The goal is to find the pressure at which the mean nearest-neighbour distance for Mg2Sn (antifluorite) comes to 2.942 Å, within 0.002 Å. I ran PBE calculations in SIESTA at several settings. For reference, the setup only allows runs at 0, 0.5, 1 and 2 GPa.

I started at 0 GPa and got 2.955 Å. The value so far is too high. Since pressure usually brings the atoms closer together, the next setting to try is 1 GPa, which gave 2.931 Å. The linear estimate from the last two runs is about 0.54 GPa. I used the nearest available setting, 0.5 GPa, and got 2.941 Å. That sits within the tolerance of the target, so no further runs are needed. Total: three runs.